**Finding the biaxial strain in the (001) plane that gives Ga2InN3 (Cm) a chosen strain normal to the plane**

Using VASP 6.6.1 with PBEsol, we search for the biaxial strain in the (001) plane at which the strain normal to the plane of Ga2InN3 (Cm) equals −0.91 % within 0.20 %. Calculations are possible at -3, -1.5, +1.5 and +3 %, but not at any setting in between.

A first run at −3 % yields 1.76 %.

The current value is too high, and a crystal that is stretched in a plane usually gets thinner across it. This points towards −1.5 %, where the result is 0.88 %.

A straight line through the last two runs reaches the target at about +1.6 %. The nearest available setting is +1.5 %, which gives −0.88 %.

This result is close enough to the target, so no further runs are needed.